The task is to find, among 13 point defects in crystals that contain nitrogen, a crystal whose defect formation energy is 9.2 eV, to within 0.4 eV. Each candidate is calculated in turn with PBE in Quantum ESPRESSO 7.5. Each candidate's outward shift of the neighbours has been calculated before, and the values are summarised below.

| candidate | crystal structure | defect | mean outward shift of neighbours (Å) |
|---|---|---|---|
| Sc3Al2N5 | R-3m | Sc vacancy (site 2 of 2), cell of 39 atoms | 0.1 |
| AlGa3In2N6 | Cm | Al-on-Ga antisite (site 2 of 3), cell of 36 atoms | −0.1 |
| GaIn3N4 | Pm | N vacancy (site 3 of 8), cell of 31 atoms | 0.1 |
| YSc4N5 | Immm | N vacancy (site 3 of 3), cell of 29 atoms | 0.1 |
| GaN | wurtzite | N vacancy, +3.6% biaxial strain in the (0001) plane, cell of 35 atoms | 0.0 |
| GaIn5N6 | P3m1 | N vacancy (site 1 of 6), cell of 35 atoms | 0.0 |
| Nb4CN3 | Cm | N vacancy (site 3 of 3), cell of 23 atoms | 0.0 |
| Ti4CN3 | Cmmm | Ti vacancy (next to 2 C and 4 N), cell of 31 atoms | 0.1 |
| In2SN | R-3m | N vacancy, cell of 27 atoms | −0.1 |
| Ti4C3N | R-3m | N vacancy, cell of 31 atoms | 0.1 |
| Si3Ge3N8 | R3 | Si vacancy, cell of 27 atoms | 0.2 |
| ZrHf2CN2 | I4/mmm | C vacancy, cell of 29 atoms | 0.1 |
| Ti6AlTlN2 | Fm-3m | Al vacancy, cell of 39 atoms | 0.1 |

Since earlier results for point defects in crystals that contain nitrogen show that a larger outward shift of the neighbours mostly goes with a higher defect formation energy, we can use the outward shift of the neighbours to guide the choice.

1. We begin with the C vacancy in ZrHf2CN2. Its defect formation energy comes out as 1.7 eV.
2. As the value falls short of the target, a crystal with a larger outward shift of the neighbours is chosen next. This is the Si vacancy in Si3Ge3N8, at 0.2 Å, and the result is 9.6 eV.

That is close enough to 9.2 eV, and the search ends with this crystal.